### Search of crystals that contain sulfur for a given volume per atom

PBE calculations in VASP 6.6.1, one candidate at a time, seek a volume per atom of 21.330 Å³ (within 0.500 Å³) among 14 crystals that contain sulfur.

Known mean atomic mass of the candidates:

| candidate | structure | mean atomic mass (u) |
|---|---|---|
| CsYSO | Pmm2 | 67.5 |
| Mg3HgSe2S2 | Pmm2 | 61.9 |
| PrMnSO2 | P4/mmm | 52.0 |
| Cd5Te2Se2S | R3m | 100.7 |
| MgAl4CdS8 | F-43m | 35.8 |
| Hf3SnS8 | P-4m2 | 75.9 |
| Al2CdS4 | spinel | 42.1 |
| Y4P3S | Pm-3m | 60.1 |
| Hf2TiS6 | Immm | 66.4 |
| Ce2TeS2 | P-3m1 | 94.4 |
| Mn2TeS | R3m | 67.4 |
| CdPbTeS | Pmmn | 119.8 |
| CdHg4Te4S | Imm2 | 145.7 |
| GaInS3 | R-3 | 56.1 |

For crystals that contain sulfur, earlier results link a higher mean atomic mass mostly to a larger volume per atom. The search uses this to choose candidates.

Starting with CdPbTeS gives 27.820 Å³.

Since the value is too high, the search moves to a lower mean atomic mass: Hf3SnS8 (75.9 u), giving 21.130 Å³.

The value falls inside the tolerance, so the search stops with this crystal.